Here we search 9 crystals that contain barium for a volume per atom of 34.42 Å³. The tolerance is 1.00 Å³. We calculate one candidate after the other with PBE in VASP 6.6.1. We do not need to calculate the mean atomic mass. It is known for all candidates:

| candidate | mean atomic mass (u) |
|---|---|
| BaBi2O3 (P6/mmm) | 100.55 |
| BaZrO3 (P1) | 55.31 |
| Rb4BaSe3 (I4/mcm) | 89.51 |
| Ba4Ru (P-43m) | 130.08 |
| BaZrO3 (Immm) | 55.31 |
| Ba3Zn (Cu3Au type) | 119.34 |
| BaCr (rock salt) | 94.66 |
| Ba2Br (R-3m) | 118.19 |
| BaH4 (P6/mmm) | 28.27 |

Earlier results give us a rule of thumb for crystals that contain barium. When the mean atomic mass is higher, the volume per atom is mostly larger too. This guides which candidate we try.

We begin with BaBi2O3 and get 19.51 Å³.

The result is too low. We move to a higher mean atomic mass and take Ba4Ru (130.08 u). It gives 54.34 Å³.

A straight line through the last two results puts the target at a mean atomic mass of about 113.19 u. Of the crystals left, Ba2Br comes nearest, at 118.19 u. It gives 48.92 Å³.

So far the results point to a window. The wanted crystal should have its mean atomic mass between 100.55 u and 118.19 u. That follows from the data and from the rule we searched by. But no untried candidate sits in that window, so the search closes empty. Closest so far: Ba2Br, with 48.92 Å³.